Matching a chosen maximum zone-centre phonon frequency without LO shift within crystals that contain lithium

The question is which of 11 crystals that contain lithium has a maximum zone-centre phonon frequency without LO shift of 394.5 cm⁻¹, to within 9.0 cm⁻¹. The maximum zone-centre phonon frequency without LO shift is calculated for one candidate at a time with PBEsol in Quantum ESPRESSO. Values of mean nearest-neighbour distance already calculated for the candidates:

| candidate | structure | mean nearest-neighbour distance (Å) |
|---|---|---|
| LiBiF6 | R-3 | 2.02 |
| LiTaCu2Se4 | P-42m | 2.44 |
| LiYO2 | I4_1/amd | 2.22 |
| Li2MgGeO4 | C2/m | 1.96 |
| Li2PbO3 | Cmc2_1 | 1.97 |
| RbLiS | P4/nmm | 2.78 |
| Li3As | P6/mmm | 2.52 |
| NaLiO | P4/nmm | 2.12 |
| Li9P2N | R-3m | 2.18 |
| LiSbTe2 | R-3m | 2.99 |
| LiGa2Ru | Heusler | 2.59 |

Earlier results for crystals that contain lithium show that those with a larger mean nearest-neighbour distance mostly have a lower maximum zone-centre phonon frequency without LO shift, which guides the choice here. The first candidate is Li9P2N, and its maximum zone-centre phonon frequency without LO shift comes out as 665.3 cm⁻¹. Too high. Moving to a larger mean nearest-neighbour distance, we try LiSbTe2 (2.99 Å), which gives 220.1 cm⁻¹. Linear estimate from the last two results: a mean nearest-neighbour distance of about 2.67 Å. The closest remaining candidate is LiGa2Ru, at 2.59 Å, which gives 406.1 cm⁻¹. As the result is above the target, the next candidate should have a larger mean nearest-neighbour distance. RbLiS, at 2.78 Å, comes out at 391.9 cm⁻¹. This crystal is the one sought, and the search ends.